The 10 crystals that contain titanium considered here are calculated one at a time with SevenNet-l3i5 in SevenNet 0.13.0, until one gives a maximum zone-centre phonon frequency without LO shift of 671.4 cm⁻¹ within 10.0 cm⁻¹.

For each candidate, the mean nearest-neighbour distance has already been calculated. The values are as follows.

| candidate | mean nearest-neighbour distance (Å) |
|---|---|
| TiIrO4 (Cmmm) | 1.9833 |
| TiCo6W (P-6m2) | 2.4937 |
| Ti2Nb3WN6 (P3m1) | 2.1543 |
| HfTi3S8 (Cm) | 2.3533 |
| LuTiSi2O7 (C2/c) | 1.7263 |
| Zr2TiWSi4 (Pm) | 2.5422 |
| TiTaSiC3 (Imm2) | 2.1117 |
| La3TiAl2O9 (P4/mmm) | 2.0670 |
| TiVMn2B2 (Fmm2) | 2.2252 |
| TiAl5CoMo (P4/mmm) | 2.6587 |

For crystals that contain titanium, earlier calculations indicate that the maximum zone-centre phonon frequency without LO shift is mostly lower where the mean nearest-neighbour distance is larger. The selection of candidates follows this trend.

For La3TiAl2O9, the first candidate, the maximum zone-centre phonon frequency without LO shift comes out at 687.4 cm⁻¹.

With the result above the target, Ti2Nb3WN6 follows, having a mean nearest-neighbour distance of 2.1543 Å, which is larger. Its result is 606.8 cm⁻¹.

A linear estimate from the last two results places the target near a mean nearest-neighbour distance of 2.0843 Å. The closest remaining candidate is TiTaSiC3, at 2.1117 Å, which yields 683.6 cm⁻¹.

The search ended without a match. On the results so far and the rule that guided the search, the wanted crystal should have a mean nearest-neighbour distance between 2.1117 Å and 2.1543 Å, but none of the untried candidates falls within that range. The closest result was that of TiTaSiC3, at 683.6 cm⁻¹.